Problem: which of 12 crystals that contain bromine has an effective electron mass of 0.236 mₑ, to within 0.020 mₑ? We calculate the effective electron mass with PBE+D3 in CP2K, one candidate at a time.

The table below lists the band gap for each candidate, taken from earlier calculations.

| candidate | band gap (eV) |
|---|---|
| LiAgBrCl (P4/mmm) | 1.044 |
| LiBrO3 (R3m) | 3.207 |
| CdHgBr4 (P-4m2) | 1.736 |
| CsRb3Br2Cl2 (I4/mmm) | 4.368 |
| LiAlBr4 (P-4m2) | 0.545 |
| CsCdBr3 (cubic perovskite) | 0.699 |
| Li2H4BrClO2 (P2_1/m) | 5.014 |
| ZnSnBr6 (R3) | 1.611 |
| Cs3RbBr2Cl2 (I4/mmm) | 4.333 |
| Cs2Pb2IBr2Cl3 (Fmmm) | 1.588 |
| Cs2GeSnBrCl5 (Pmmm) | 0.645 |
| MgZnBr4 (Cmmm) | 1.883 |

For crystals that contain bromine, earlier results suggest a simple rule: a larger band gap usually means a larger effective electron mass. We let this rule steer the search.

The first calculation, for LiAlBr4, gives 0.189 mₑ.

As the value falls short of the target, the next candidate is chosen with a larger band gap. This is CsCdBr3 (0.699 eV), which yields 0.146 mₑ.

The result for CsCdBr3 moved away from the target, against the rule of thumb. So the band gap is not all that counts, and we continue the search. As the value falls short of the target, the next candidate is chosen with a larger band gap. This is Cs2Pb2IBr2Cl3 (1.588 eV), which yields 0.208 mₑ.

From the last two results, a linear estimate gives a band gap of about 1.989 eV. Among the crystals not yet calculated, MgZnBr4 is closest with 1.883 eV. Its result is 0.244 mₑ.

With 0.244 mₑ, MgZnBr4 is close enough to 0.236 mₑ. The search took four runs.